The question is which of 8 crystals that contain selenium has an effective electron mass of 0.124 mₑ, within 0.004 mₑ. We calculate the effective electron mass with PBE+D4 in CP2K 2026.2, one candidate at a time. The structures weren't relaxed again. They had been relaxed with PBE+D3(BJ) before. Each candidate's minimum direct gap is already known from earlier calculations, and the table shows them.

| candidate | minimum direct gap (eV) |
|---|---|
| GaIn3Se3S (P3m1) | 0.465 |
| Ga3InSe2S2 (P3m1) | 0.932 |
| In3Se2S (Cm) | 0.415 |
| As4Se3S3 (Cm) | 0.867 |
| GaInSeS (R3m) | 0.558 |
| Sb2SeSI2 (Pmn2_1) | 1.470 |
| GaIn3Se4 (Cm) | 0.320 |
| Ga4TeSe3 (P3m1) | 0.408 |

So for crystals that contain selenium, the earlier results suggest a rule: when the minimum direct gap is larger, the effective electron mass is mostly larger too. We use that to pick candidates. First we calculate GaIn3Se4. The result is 0.072 mₑ. We're under the target, so the next candidate should have a larger minimum direct gap. GaIn3Se3S has 0.465 eV, and it comes out at 0.092 mₑ. The value is below the target, so we move to GaInSeS, with its larger minimum direct gap of 0.558 eV. It gives 0.126 mₑ. This result falls within the tolerance, which makes this crystal the one being looked for.